The task is to find a crystal among 9 crystals that contain oxygen whose bulk modulus is 197 GPa. A deviation of 4 GPa is allowed. We calculate one candidate after another with rSCAN in VASP.

Previous calculations provide the mean nearest-neighbour distance for all candidates. They are listed in the following table.

```
candidate         structure  mean nearest-neighbour distance (Å)
GeO2                 rutile                                1.886
HfPbO3     cubic perovskite                                2.228
CaO               rock salt                                2.398
BaO               rock salt                                2.768
SnO2                 rutile                                2.056
MgCdO2               P4/mmm                                2.262
CdO               rock salt                                2.359
MgO               rock salt                                2.093
NbPbO3     cubic perovskite                                2.195
```

Earlier data on crystals that contain oxygen help here. In these, the bulk modulus is mostly lower where the mean nearest-neighbour distance is larger. This tells us which candidate to try.

We start with SnO2. The result is 216 GPa. We are above the target. Next is NbPbO3, with a larger mean nearest-neighbour distance of 2.195 Å. Its result is 196 GPa. The result is close enough to the target. This crystal is the answer.